**Tuning the volume per atom of NbN (NiAs type) by pressure**

Calculations with PBE in Quantum ESPRESSO 7.5 were used to determine at which pressure the volume per atom of NbN (NiAs type) came to 10.394 Å³, within 0.030 Å³. The calculations were restricted to the settings 0, 5, 10, 15 and 20 GPa, and no other values were accessible.

The first run, at 15 GPa, gave 10.264 Å³.

The value so far was too low. Since pressure lowers the volume per atom, the next run used 10 GPa, which gave 10.404 Å³. This was within the tolerance, and the search ended there.